Matching of a target band gap within a set of crystals of three elements

Among 10 crystals of three elements, the one with a band gap of 1.79 eV, within 0.10 eV, is sought. The band gap is calculated for one candidate at a time with RPBE in VASP. The structures used here were obtained from a previous relaxation with PBEsol.

The mean atomic mass of each candidate is already known and is listed in the following table.

```
candidate  structure  mean atomic mass (u)
AlGa2N3         P3m1                    35
GaAlAs2       Pmc2_1                    62
SiCO4             P2                    17
Na2PtH6        Fm-3m                    27
Cd2TeSe        P-4m2                   108
Fe7Ni3Pt4         Pm                    96
Al3As2P       Cmc2_1                    44
TiNbAl6         C2/m                    38
TaNb5N6          P-6                    61
Sc2Zr2O7       Fd-3m                    35
```

Among crystals of three elements, earlier results indicate that the band gap is mostly smaller where the mean atomic mass is higher. This trend was used in selecting candidates.

For Cd2TeSe, the first candidate, the band gap is calculated to be 0.70 eV. A crystal with a lower mean atomic mass is required because the result lies below the target. Fe7Ni3Pt4, with a mean atomic mass of 96 u, is calculated next and gives 0.00 eV. Against the expected tendency, Fe7Ni3Pt4 gives a value further from the target, so the mean atomic mass cannot be the sole criterion. Further calculations are performed. As the value falls short of the target, a candidate with a lower mean atomic mass is chosen, namely GaAlAs2 (62 u), which yields 1.13 eV. A linear estimate from the two most recent results points to a mean atomic mass of about 42 u. The nearest remaining candidate is Al3As2P, with 44 u, for which 1.88 eV is obtained. As this value lies within the tolerance of the target, the search among the crystals was concluded with this candidate.